Adjusting share of Ge replaced by Sn to reach a target lattice parameter a for Ga2Co3Ge2 (Immm)

This section describes a search for the share of Ge replaced by Sn at which the calculated lattice parameter a of Ga2Co3Ge2 (Immm) equals 5.685 Å within 0.020 Å. All runs used r2SCAN as implemented in the unnamed code. Runs are available at 0, 25, 50, 75 and 100 % and at no other settings.

The initial setting of 75 % results in 5.884 Å.

The value is too high. A further run at 25 % was needed to determine the direction of the trend, and gives 5.673 Å.

With the target of 5.685 Å now matched within the tolerance, the search ends after two runs.